The question is which of 14 crystals that contain gallium has an effective electron mass of 0.535 mₑ, within 0.020 mₑ. The effective electron mass is calculated for one candidate at a time with LDA in CP2K 2026.2. Here are the values of minimum direct gap for the candidates, all from earlier calculations:

\begin{tabular}{lr}
\hline
candidate & minimum direct gap (eV) \\
\hline
Ga3AlAs4 (P-43m) & 0.780 \\
Al3Ga5As5P3 (P3m1) & 0.855 \\
AlGaB2N4 (P-42m) & 3.368 \\
YGaN2 (P3m1) & 1.206 \\
AlGa2InSb4 (Pm) & 0.296 \\
Ga2In3As2P3 (Imm2) & 0.342 \\
Ga2O3 (C2/m) & 2.267 \\
Ga3AsP2 (Cm) & 0.994 \\
GaB2N3 (C2/m) & 2.511 \\
Al2GaAsP2 (P3m1) & 1.549 \\
Sc2AlGaS6 (R3) & 1.759 \\
AlGaIn3As3P2 (Cm) & 0.382 \\
Ga3InSe2S2 (P3m1) & 0.859 \\
AlGaSbAs (I2\_12\_12\_1) & 0.789 \\
\hline
\end{tabular}

Earlier results for crystals that contain gallium show that those with a larger minimum direct gap mostly have a larger effective electron mass, which helps guide the choice of the next candidate.

The search begins with YGaN2, for which the effective electron mass is 0.148 mₑ.

The value falls short, so the next choice is GaB2N3, whose minimum direct gap of 2.511 eV is larger. Its result is 0.545 mₑ.

This is the crystal we were looking for, so the search stops here.